Strain normal to the plane of SiC (wurtzite) as a function of biaxial strain in the (11-20) plane

We sought the biaxial strain in the (11-20) plane at which the strain normal to the plane of SiC (wurtzite) reaches 0.73 % within 0.06 %, using MACE-MPA-0 calculations in MACE. Calculations are available only at the following settings: -1.6, -0.8, +0.8 and +1.6 %.

At +0.8 %, the calculation gives -0.31 %. It is known that a crystal that is stretched in a plane usually gets thinner across it. As the value so far was too low, the search moved to -1.6 %, where the result was 0.70 %. This lies within the tolerance of the target value, and the search therefore stops here.